Lattice parameter a of Ge (P6_3/mmc) as a function of pressure

At which pressure does the lattice parameter a of Ge (P6_3/mmc) reach 3.962 Å, within 0.005 Å? PET-OMAD-S calculations in UPET 0.3.1 answer this. Calculations are available only at 0, 1.5, 3 and 6 GPa.

A first calculation at 0 GPa yields 3.992 Å.

The value so far is too high. Since pressure usually shortens the lattice parameters, the next run uses 1.5 GPa, which gives 3.964 Å. This is within the tolerance of the target, and the search ends after two runs.